### Crystals that contain hydrogen: matching a target band gap

Which of 10 crystals that contain hydrogen has a band gap of 3.514 eV, within 0.200 eV? Each candidate is calculated in turn. The calculations use HSE06 in the unnamed code. The crystal structures were relaxed beforehand with PBEsol.

Known values of the mean atomic mass for the candidates are these.

| candidate | structure | mean atomic mass (u) |
|---|---|---|
| NaCuH2O2 | C2 | 20.09 |
| AgH2N | I-4 | 30.97 |
| In2NiH4 | I4/mmm | 41.77 |
| CsPH2O4 | P2_1 | 28.74 |
| ScHO2 | Pa-3 | 19.49 |
| LiH2N | I-4 | 5.74 |
| LiCuHBr | P3m1 | 37.85 |
| Ba8As4H2O | I4/mmm | 94.42 |
| NaH2N | I-4 | 9.75 |
| RbCuH2O2 | C2 | 30.50 |

Earlier results cover crystals that contain hydrogen. In them, a smaller band gap usually accompanies a higher mean atomic mass. That trend guides which candidate comes next. First candidate: LiCuHBr. The calculation gives 2.258 eV. That is too low. The next candidate has a lower mean atomic mass. It is NaCuH2O2, with a mean atomic mass of 20.09 u. It gives 3.637 eV. It matches the target of 3.514 eV. The search stops after two runs.